Searching point defects in crystals that contain magnesium for a given maximum gap near the Fermi level

Problem: from 12 point defects in crystals that contain magnesium, find a crystal with a maximum gap near the Fermi level of 1.0 eV (tolerance 0.1 eV). The maximum gap near the Fermi level is computed with PBEsol in Quantum ESPRESSO for one candidate at a time.

Earlier calculations have already determined the distance to the site's neighbours of each candidate. These values are listed here.

\begin{tabular}{lrrr}
\hline
candidate & crystal structure & defect & mean distance to neighbours (Å) \\
\hline
Mg3ZnO4 & Pmm2 & 16.7\% Li, +0.75\% biaxial strain in the (010) plane & 2.085 \\
MgZnO2 & P4/mmm & Sb-doped, cell of 32 atoms & 2.281 \\
Mg2GeSnO6 & R3 & Sb-doped, cell of 40 atoms & 2.285 \\
MgMoO4 & P2/c & Ta-doped, cell of 24 atoms & 1.923 \\
MgZn5O6 & R3 & 8.33\% Cl & 2.442 \\
KNaMg2F6 & P4/mmm & 8.33\% O & 1.996 \\
MgCO3 & R-3c & N-doped, cell of 30 atoms & 1.314 \\
Mg4ZnO5 & C2/m & 20\% F & 2.341 \\
Mg2ZnO3 & P-3m1 & F-doped, +3\% biaxial strain in the (0001) plane, cell of 24 atoms & 2.264 \\
MgCdF4 & Cmmm & 12.5\% O, +1.5\% biaxial strain in the (010) plane & 2.249 \\
Na2MgZnAs2 & P-4m2 & Al-doped, −2\% biaxial strain in the (001) plane, cell of 24 atoms & 2.774 \\
MgZn3O4 & I-42m & Ga-doped, cell of 32 atoms & 1.892 \\
\hline
\end{tabular}

For point defects in crystals that contain magnesium, earlier results suggest that a larger distance to the site's neighbours usually comes with a smaller maximum gap near the Fermi level, so the choice follows that trend.

First, MgCdF4 with 12.5% O is calculated, with a maximum gap near the Fermi level of 2.3 eV. A candidate with a larger distance to the site's neighbours should bring the value down. The next one is Al-doped Na2MgZnAs2, whose distance to the site's neighbours is 2.774 Å, and it gives 0.5 eV. This is too low, so a crystal with a smaller distance to the site's neighbours is taken next: MgZn5O6 with 8.33% Cl, with 2.442 Å. It gives 1.0 eV. The search ends here after three runs: this crystal meets the target.